PBEsol calculations in GPAW 26.7.0, one candidate at a time, seek a volume per atom of 18.412 Å³ (within 0.700 Å³) among 9 crystals of space group P3m1.

Already known for all candidates is the mean atomic mass:

```
candidate	mean atomic mass (u)
Si11C	27
ZnCd4HgTe4Se2	115
LuCuBrN	83
Mg3Zn3Se5S	58
HgSiN2	64
SiSn3	96
Si5C	25
GaCu	67
Cd4Hg4Te7Se	139
```

Earlier results for crystals of space group P3m1 show that a higher mean atomic mass mostly goes with a larger volume per atom. This guides the choice among the candidates. First candidate: GaCu, giving 14.050 Å³. Since the value is too low, the search moves to a higher mean atomic mass: SiSn3 (96 u), giving 30.573 Å³. The last two results, joined by a straight line, reach the target at a mean atomic mass of about 75 u. Of the remaining crystals, LuCuBrN with 83 u is closest. It gives 17.846 Å³. The value falls inside the tolerance, so the search stops with this crystal.